Suppose we want the minimum direct gap of PbSe (rock salt) to be 0.658 eV, within 0.020 eV. At which strain along [001] under uniaxial stress does this happen? We find out through calculations with GLLB-SC, run in GPAW. The structures used here were not relaxed with the same method but had been relaxed beforehand with PBEsol. Only -3, -2, -1 and 0 % are available as settings for the runs, and any answer must be chosen from among them.

A first run at -2 % gives us 0.690 eV. This is too high, but from a single run we cannot yet tell which way to go, so we make a second run at -3 %. It gives 0.612 eV. The search stops at this point because the target 0.658 eV falls between the results of the neighbouring settings -3 % and -2 %, and both lie outside the tolerance. The closer one is -2 %, giving 0.690 eV. Interpolating along a straight line between the two results places the target at about -2.4 %.